One at a time, 13 crystals of space group R-3m that contain arsenic are calculated with PBEsol in Quantum ESPRESSO until one shows a density of 5.92 g/cm³, within 0.30 g/cm³.

Listed below is the mean atomic mass of every candidate, which is known in advance.

```
candidate,mean atomic mass (u)
K4CdAs2,60
K4BeAs2,45
Rh4SnAs,101
Hf5As4C,120
CaAs2C,50
AuAsO2,76
K4ZnAs2,53
Al2AsP,40
In4AsP3,78
Sr10As5Br4Cl,80
K4HgAs2,72
KAsS2,45
Mg6As3P,40
```

Among crystals of space group R-3m that contain arsenic, a higher mean atomic mass has mostly gone with a higher density in earlier results, and this guides the search.

First comes K4CdAs2, with a density of 2.68 g/cm³. That is too low, so a crystal with a higher mean atomic mass comes next: Sr10As5Br4Cl, whose mean atomic mass is 80 u. It gives 4.22 g/cm³. By a linear estimate from the last two results, the target corresponds to a mean atomic mass of about 102 u. The closest remaining candidate, Rh4SnAs at 101 u, gives 10.11 g/cm³. No crystal was found. According to the guiding rule and the values computed so far, the wanted structure should have a mean atomic mass between 80 u and 101 u, but no untried candidate has a value in that range. The closest result was the 4.22 g/cm³ obtained for Sr10As5Br4Cl.